Selection of crystals with the Heusler structure by density of states near the Fermi level

Question: which of 8 crystals with the Heusler structure has a density of states near the Fermi level of 0.78 states/eV per atom, within 0.02 states/eV per atom? Method: optB88-vdW in CP2K, one candidate per run. All calculations start from structures that had been relaxed with PBEsol. Each candidate is listed below with its mean atomic mass, which is already known.

```
candidate  mean atomic mass (u)
LiAl2Ir                    63.3
TiPd2Ir                   113.2
TiNbMo2                    83.2
TiZnPd2                    81.5
TiHgPd2                   115.3
LiGa2Ir                    84.7
TiAgPd2                    92.1
LiAl2Pd                    41.8
```

Among crystals with the Heusler structure, those with a higher mean atomic mass mostly have a higher density of states near the Fermi level. The search uses this as a guide.

The search starts with TiPd2Ir. The result is 0.90 states/eV per atom. This is too high. A crystal with a lower mean atomic mass is next: TiAgPd2, with 92.1 u. It gives 0.96 states/eV per atom. The run for TiAgPd2 went the wrong way. The mean atomic mass evidently does not settle the outcome by itself. Since the value was too high, TiZnPd2 was calculated next, as its mean atomic mass of 81.5 u was lower. The result was 0.79 states/eV per atom. That is close enough to 0.78 states/eV per atom. This crystal is the one looked for.